# On the share of Li replaced by Na required for a chosen band gap in Li2O (antifluorite)

The task is to determine the share of Li replaced by Na that brings the band gap of Li2O (antifluorite) to 3.4 eV ± 0.1 eV, by calculations with PBEsol in Quantum ESPRESSO 7.5. The accessible settings are limited to 0, 37.5, 50, 75 and 100 %.

The search begins at 100 %, which gives 2.0 eV. A value too low at the extreme setting leaves settings on one side only. Of these, 75 % comes next. Its result is 2.4 eV. A linear estimate from the last two results puts the target near 12 %. The closest setting available, 0 %, gives 4.9 eV. By a linear estimate from the two most recent runs, the target lies at about 45 %. At 50 %, the nearest available setting, the result is 3.1 eV. The last two runs, joined by a straight line, meet the target near 42 %. Of the available settings, 37.5 % is closest. It gives 3.4 eV. This meets the tolerance. The search is complete.